We seek the strain along [010] under uniaxial stress at which HfNb3Si3Ge (Pm) has a mean nearest-neighbour distance of 2.5470 Å, to within 0.0006 Å, and determine it with PBE calculations in GPAW. Only a discrete set of settings can be examined here, namely -0.5, 0, +0.5 and +1 %.

The search starts at 0 %, where the calculation gives 2.5508 Å.

The value so far is too high. Since stretching a crystal usually moves its atoms apart, the next setting lies on the side that corrects this, and it is −0.5 %. It gives 2.5470 Å. The target of 2.5470 Å is thus met within the tolerance, and the search ends.